PdIr2 (I4/mmm): locating a target in-plane stress as a function of biaxial strain in the (001) plane

This search addresses the biaxial strain in the (001) plane at which PdIr2 (I4/mmm) attains an in-plane stress of -8.7 GPa (tolerance 0.8 GPa), using VASP at the PBEsol level. The accessible settings were limited to -1.6, -0.8, +0.8 and +1.6 %, and no intermediate values were considered.

The first run, at -0.8 %, gives -4.0 GPa. -1.6 % was tried next, because the value so far was too high and more stretching needs more tensile stress. It gave -8.3 GPa. With this value, the target of -8.7 GPa is reached within the tolerance after two runs, and the search was stopped.